For NiPtSiGe (Pmc2_1), the biaxial strain in the (001) plane is adjusted until the strain normal to the plane comes to -0.6 %, within 0.1 %. The strain normal to the plane is calculated with PET-OMat-S in UPET. Runs are available only at -1, -0.5, +0.5 and +1 %.

The search starts at -1 %. The result is 1.2 %.

The last result was too high. The next setting was chosen on the side indicated by a known effect. That effect is that a crystal that is stretched in a plane usually gets thinner across it. With +0.5 %, the value is -0.6 %.

This value lies close enough to the target of -0.6 %. The search is complete.